# Adjustment of pressure to reach a set density for Sr2InCu3O7 (Pmmm)

The question was at which pressure the density of Sr2InCu3O7 (Pmmm) would be 6.398 g/cm³, with a tolerance of 0.020 g/cm³. It was answered by runs with r2SCAN in the unnamed code. The available settings were limited to 0, 2, 4 and 8 GPa, and no runs were made at other values.

Starting at 2 GPa, the calculation returned 6.306 g/cm³. The value so far was too low. Since pressure raises the density, the next run used 4 GPa, which gave 6.389 g/cm³. This was within the tolerance, and the search ended.